## Screening crystals that contain silicon by Young's modulus

The task was to find, among 14 crystals that contain silicon, one whose Young's modulus was 104.94 GPa within 5.00 GPa. Candidates were calculated one at a time with GFN1-xTB in tblite 0.8.0.

The table below lists the volume per atom of each candidate from earlier calculations.

```json
[
  {"candidate": "Si2Ge3Sn", "structure": "I-4m2", "volume per atom (Å³)": 24.536},
  {"candidate": "Si3GeSn2", "structure": "Imm2", "volume per atom (Å³)": 25.510},
  {"candidate": "Co3PdSi4", "structure": "R3", "volume per atom (Å³)": 12.282},
  {"candidate": "Si5Ge4PbC2", "structure": "Cm", "volume per atom (Å³)": 19.609},
  {"candidate": "Si6Ge5Sn", "structure": "Cm", "volume per atom (Å³)": 23.622},
  {"candidate": "TaSi3Ge4", "structure": "P-43m", "volume per atom (Å³)": 22.911},
  {"candidate": "Si2Ge", "structure": "P-3m1", "volume per atom (Å³)": 22.700},
  {"candidate": "NbSi4C5", "structure": "I-4m2", "volume per atom (Å³)": 11.817},
  {"candidate": "Si2GeSn", "structure": "Fmm2", "volume per atom (Å³)": 25.936},
  {"candidate": "Si5SnN8", "structure": "Pm", "volume per atom (Å³)": 11.566},
  {"candidate": "Si3Ge2PbC2", "structure": "Cmm2", "volume per atom (Å³)": 17.277},
  {"candidate": "Co2Ni2Si3Ge", "structure": "P1", "volume per atom (Å³)": 12.880},
  {"candidate": "SiGe8Sn3", "structure": "P31m", "volume per atom (Å³)": 25.939},
  {"candidate": "Si14GeSn", "structure": "P-4m2", "volume per atom (Å³)": 22.617}
]
```

For crystals that contain silicon, a larger volume per atom had mostly come with a lower Young's modulus in earlier results, so the search followed that trend.

1. First, Si5Ge4PbC2 was calculated and gave 114.88 GPa.
2. To bring the value down, we picked Si14GeSn, with a larger volume per atom of 22.617 Å³, and obtained 106.75 GPa.

That matched the target of 104.94 GPa, so the search stopped after two runs.